We look for the pressure that brings the minimum direct gap of ScGaO3 (R3c) to 4.16 eV, allowing a deviation of 0.03 eV. The runs are PBEsol calculations carried out in CP2K 2026.2. Calculations are available only at 0, 2.5, 5, 7.5 and 10 GPa, so the answer has to be chosen from among these settings.

The first run, at 0 GPa, gives 3.75 eV.

We started at one end of the available settings, and the value there is too low. Only the settings on the opposite side can help, so the next run uses 2.5 GPa and yields 3.89 eV.

The linear estimate from the last two runs is about 7.3 GPa, so the next run is at the nearest available setting, 7.5 GPa. It gives 4.16 eV.

That is close enough to the target, and the search is complete after three runs.